## Search of films with (001) faces that contain chlorine for a target ionisation energy

Among 10 films with (001) faces that contain chlorine, one with an ionisation energy of 7.46 eV, within 0.07 eV, is sought. Calculations use r2SCAN in VASP, one candidate per run.

Band gap for each candidate, from earlier calculations:

| candidate | crystal structure | film | band gap (eV) |
|---|---|---|---|
| CsClO4(001) | F-43m | 16.2 Å | 6.265 |
| Rb2CuBr2Cl2(001) | Cmce | 3.6 Å | 1.220 |
| CdCl2(001) | Pnnm | 3.9 Å | 4.025 |
| CaCl2(001) | Pnnm | 8.2 Å | 5.889 |
| AgCl(001) | rock salt | 16.3 Å | 1.516 |
| CsCl(001) | rock salt | 3.5 Å | 5.199 |
| CsAgCl2(001) | Cmcm | 8.3 Å | 3.291 |
| InCl(001) | Cmcm | 6.7 Å | 2.308 |
| TlCl(001) | rock salt | 19.0 Å | 3.205 |
| BaCl2(001) | Pnma | 9.4 Å | 5.991 |

Among films with (001) faces that contain chlorine, band gap and ionisation energy mostly rise together in earlier results: a larger band gap goes with a higher ionisation energy. The search uses this. The first candidate is InCl(001), with an ionisation energy of 5.39 eV. The result is below the target, so the next candidate has a larger band gap: CsClO4(001), at 6.265 eV. It gives 7.43 eV. This crystal is the one sought. The search is complete.